Which of 10 crystals of space group P6_3/mmc has a longitudinal speed of sound of 6.239 km/s, within 0.200 km/s? To answer this, the longitudinal speed of sound is calculated with LDA in GPAW for one candidate after another. The known mean atomic mass of all candidates is listed below.

```
candidate  mean atomic mass (u)
BaAgAs                   106.71
Li3As                     23.94
TiBeSi                    28.32
TaBeSi                    72.68
BaLiAs                    73.06
SrAgAs                    90.14
Al                        26.98
BaLiBi                   117.75
NaAuSe                    99.64
KNbO2                     41.00
```

Earlier results for crystals of space group P6_3/mmc show that those with a higher mean atomic mass mostly have a lower longitudinal speed of sound. This guides the choice of candidates.

We start with BaLiBi, which gives 3.245 km/s. That is too low. A candidate with a lower mean atomic mass is needed, so TaBeSi (72.68 u) comes next and gives 6.179 km/s. The result lies within the tolerance, which makes this the crystal the search set out to find.